**Finding the pressure that gives Mg4SiSnO8 (P2/m) a target minimum direct gap**

The question here is at which pressure the minimum direct gap of Mg4SiSnO8 (P2/m) reaches 3.709 eV, within 0.030 eV, and we answer it with PBE calculations in GPAW 26.7.0. Because runs can only be done at 0, 3, 6 and 12 GPa, the question has to be settled at one of these settings.

The first run, at 12 GPa, gives 3.958 eV.

Since the extreme setting we began with gave a value that was too high, the search could only proceed in one direction. Running 6 GPa next gave 3.729 eV.

With 3.729 eV at 6 GPa, the target of 3.709 eV is met, and the search ends after two runs.